Using GPAW with LDA, runs at several values of the biaxial strain in the (0001) plane are made until the volume per atom of GaSe (P6_3/mmc) is within 0.05 Å³ of 23.31 Å³. Runs are available only at the following settings: -1, 0, +1 and +2 %.

A first run at 0 % yields 23.62 Å³. The value so far is too high. Since stretching a crystal usually gives it more volume, the next setting to try is -1 %, and it gives 23.30 Å³. The result lies within the tolerance, and the search is finished. An interpolation between the runs puts the point of exactly 23.31 Å³ at about -0.97 %.